To find a crystal with a band gap of 5.474 eV, within 0.200 eV, among 12 crystals of space group P4_2/mnm, the candidates are calculated successively with HSE06 in VASP 6.6.1.

Earlier calculations provide the volume per atom for every candidate, as given in the following table.

| candidate | volume per atom (Å³) |
|---|---|
| BeO | 7.089 |
| ZnS | 20.942 |
| MgSe | 27.391 |
| In3Os | 22.592 |
| MgS | 23.622 |
| LiO | 9.710 |
| MgTe | 35.169 |
| BeS | 14.949 |
| CaC2 | 17.323 |
| NaO | 15.235 |
| CdS | 26.850 |
| In3Ru | 22.285 |

The choice is guided by a trend in earlier results for crystals of space group P4_2/mnm: those with a larger volume per atom mostly show a smaller band gap.

For In3Os, the first candidate, the calculation yields 0.824 eV.

The result lies below the target. A candidate with a smaller volume per atom is therefore selected, namely LiO, at 9.710 Å³, and its calculation yields 5.493 eV.

Accordingly, this is the crystal that was looked for, and no further candidates need be examined.